Screening crystals of two elements by density

Which of 12 crystals of two elements has a density of 6.8 g/cm³, within 0.3 g/cm³? We calculate the density for one candidate at a time, with PBE in the unnamed code.

We already know the mean atomic mass for each candidate:

```
candidate	mean atomic mass (u)
Sc2As (P-62m)	55
In2B (I4/mmm)	80
BeSe5 (P6/mmm)	67
SrW (R-3m)	136
HgTe (I-4m2)	164
KH2 (R-3m)	14
TaAs3 (R-3m)	101
BeGe2 (P4_2/mmc)	51
TiAl (P1)	37
Zn2S (P4/mmm)	54
Sr2O (P6/mmm)	64
AgO2 (R-3m)	47
```

We draw on earlier results for crystals of two elements. In these, a higher mean atomic mass mostly means a higher density. That steers the choice.

The first candidate is KH2. Its density comes out as 1.3 g/cm³. This is too low. So we pick a crystal with a higher mean atomic mass: TaAs3, with 101 u. It gives 8.8 g/cm³. The linear estimate gives a mean atomic mass of about 78 u. Of the crystals left, In2B lies nearest, at 80 u. We get 6.7 g/cm³. This crystal fits the target of 6.8 g/cm³. We end the search here.